# How to find the biaxial strain in the (100) plane that gives Cd6TeSe5 (Cm) a wanted volume per atom

Here we search for the biaxial strain in the (100) plane that gives Cd6TeSe5 (Cm) a volume per atom of 30.01 Å³, with a tolerance of 0.05 Å³, by running PET-MAD-S 1.6 calculations in UPET. Runs are available at -1.6, -0.8, 0, +0.8 and +1.6 % and at no other settings.

Our starting point is 0 %, which gives 29.87 Å³. Our current value is too low. Because stretching a crystal usually gives it more volume, the next run uses +1.6 %, and the result is 30.33 Å³.

From a linear estimate through the last two runs we get about +0.49 %, so we run at the nearest available setting, +0.8 %. It gives 30.11 Å³. This search does not succeed. The neighbouring settings 0 % and +0.8 % give results on either side of the target of 30.01 Å³, but both are outside the tolerance. The closer result belongs to +0.8 %, at 30.11 Å³. Joining the two results with a straight line, we would expect the target at about +0.47 %.